**Si3Ge2 (Cm): share of Ge replaced by C needed for a given density**

The share of Ge replaced by C is sought at which the density of Si3Ge2 (Cm) comes to 3.45 g/cm³, to within 0.03 g/cm³. Runs use PBEsol with GPAW 26.7.0. Calculations are available only at 0, 25, 50, 75 and 100 %.

First run: 75 %, giving 3.25 g/cm³. The value lies below the target, and a probe at 100 % follows to find the direction. It returns 3.07 g/cm³. The last two results, joined by a straight line, point to about 47 %. At 50 %, the nearest setting, the result is 3.45 g/cm³. With this run the target of 3.45 g/cm³ is reached within the tolerance, after three runs in all.